On the share of Ga replaced by In required for a prescribed volume per atom of AlGaAsP (R3m)

At which share of Ga replaced by In does the volume per atom of AlGaAsP (R3m) come to 23.1 Å³, within 0.1 Å³? This is determined from PBEsol calculations carried out in Quantum ESPRESSO. Within the present scheme, calculations are possible exclusively at 0, 33.3, 66.7 and 100 %.

Starting at 100 %, the calculation returns 24.1 Å³.

The search began at an extreme of the available settings. The value obtained there was too high, which leaves only settings on one side. Of these, 66.7 % is taken next and gives 23.1 Å³. Since this is within the tolerance, the search terminates here, having required two runs.